For AlCuTe2 (I-42d), we want a volume per atom of 28.097 Å³ (within 0.010 Å³) and ask which strain along [100] under uniaxial stress gives it. Calculations with PET-OMat-S in UPET were used to find out. Only the settings -1.6, -0.8, 0, +0.8 and +1.6 % were possible for the runs.

The run at +0.8 % comes out at 28.038 Å³.

Our current value is too low. From physics we expect that stretching a crystal usually gives it more volume. Following that, we chose +1.6 %, and it gave 28.094 Å³. That lies within the tolerance of the target, so no more runs are needed.